Locating the biaxial strain in the (010) plane at which TiSiO4 (Cmmm) attains a given in-plane stress

At which biaxial strain in the (010) plane does the in-plane stress of TiSiO4 (Cmmm) come to 8.8 GPa, to within 1.0 GPa? This question is addressed through PBE calculations carried out in VASP. The available settings are limited to -1.6, -0.8, +0.8 and +1.6 %, and calculations at intermediate values are not possible.

The initial run was made at -1.6 % and produced -12.6 GPa. It is established that more stretching needs more tensile stress. Given that the value so far is too low, the next setting to examine is -0.8 %, and its result is -6.1 GPa. On a straight-line estimate through the last two results, the target lies at about +1.03 %. The next run was therefore made at +0.8 %, the nearest possible setting, and gave 5.6 GPa. A straight line through the last two runs reaches the target at about +1.24 %. The nearest available setting is +1.6 %, which gave 10.7 GPa. The available settings do not permit a result within the tolerance. The results for +0.8 % and +1.6 %, which are adjacent, bracket the target of 8.8 GPa without either falling inside the tolerance. The setting +1.6 % comes nearest, with 10.7 GPa, and linear interpolation gives an estimate of about +1.30 % for the target.